**Tuning the volume per atom of InBi (P4/nmm) by biaxial strain in the plane normal to [001]**

At which biaxial strain in the plane normal to [001] does the volume per atom of InBi (P4/nmm) come to 29.13 Å³, within 0.03 Å³? We answer this with calculations using PBE+D3(BJ) in the unnamed plane-wave code. We restrict the calculations to the settings -3.27, 0, +0.83, +1.21 and +3.82 %, since the setup admits no others.

Starting at 0 %, we find 29.44 Å³. The current value is too high. Since stretching a crystal usually gives it more volume, the search moves to -3.27 %, which gives 29.11 Å³. That meets the tolerance, so no further run is needed. An interpolation between the runs gives 29.13 Å³ at roughly -3.072 %.